Finding the pressure that gives TiNbMo4 (P2/m) a chosen density

At which pressure does the density of TiNbMo4 (P2/m) reach 9.055 g/cm³, within 0.010 g/cm³? This section answers the question with PBE calculations in VASP 6.6.1. You may choose only among 0, 1.5, 3 and 6 GPa, since no other settings can be run.

The search begins with a run at 0 GPa, which gives 8.998 g/cm³.

To correct a value that is too low, we use the fact that pressure raises the density. This leads to 1.5 GPa, and the run gives 9.061 g/cm³. That is close enough to 9.055 g/cm³, and no further runs are needed.